# Films with (11-20) faces: which one has the wanted surface energy

The question is which of 11 films with (11-20) faces has a surface energy of 0.9 J/m², within 0.1 J/m². The surface energy is calculated with PBE in GPAW 26.7.0, one candidate at a time.

For reference, the table gives the mean nearest-neighbour distance of all candidates. The numbers are from earlier calculations.

```json
[
  {"candidate": "SiGePbC(11-20)", "crystal structure": "R3m", "film": "5.8 Å", "mean nearest-neighbour distance (Å)": 2.09},
  {"candidate": "Ga2BAs3(11-20)", "crystal structure": "P3m1", "film": "5.8 Å", "mean nearest-neighbour distance (Å)": 2.28},
  {"candidate": "MoSiC2(11-20)", "crystal structure": "R3m", "film": "4.7 Å", "mean nearest-neighbour distance (Å)": 1.88},
  {"candidate": "InSb(11-20)", "crystal structure": "wurtzite", "film": "4.7 Å", "mean nearest-neighbour distance (Å)": 2.81},
  {"candidate": "ZnHgSeS(11-20)", "crystal structure": "P3m1", "film": "8.3 Å", "mean nearest-neighbour distance (Å)": 2.40},
  {"candidate": "SiC(11-20)", "crystal structure": "R-3m", "film": "7.7 Å", "mean nearest-neighbour distance (Å)": 1.69},
  {"candidate": "CdSnTe2(11-20)", "crystal structure": "R-3m", "film": "4.5 Å", "mean nearest-neighbour distance (Å)": 2.85},
  {"candidate": "In2Bi(11-20)", "crystal structure": "P6_3/mmc", "film": "8.3 Å", "mean nearest-neighbour distance (Å)": 3.19},
  {"candidate": "MgCdS2(11-20)", "crystal structure": "P3m1", "film": "4.1 Å", "mean nearest-neighbour distance (Å)": 2.41},
  {"candidate": "Cd2SeS(11-20)", "crystal structure": "R-3m", "film": "8.0 Å", "mean nearest-neighbour distance (Å)": 2.59},
  {"candidate": "TiS(11-20)", "crystal structure": "WC type", "film": "6.5 Å", "mean nearest-neighbour distance (Å)": 2.41}
]
```

Candidates are chosen with one trend in mind. In earlier results for films with (11-20) faces, those with a larger mean nearest-neighbour distance mostly show a lower surface energy.

1. The first candidate is ZnHgSeS(11-20). Its surface energy comes out as 0.2 J/m².
2. The result is below the target. The next candidate should have a smaller mean nearest-neighbour distance. That is MoSiC2(11-20), at 1.88 Å, which gives 1.8 J/m².
3. The last two results, joined by a straight line, suggest a mean nearest-neighbour distance of about 2.17 Å. SiGePbC(11-20) is nearest among those left, at 2.09 Å. It gives 0.9 J/m².

This crystal reaches 0.9 J/m² within the tolerance. The search stops here.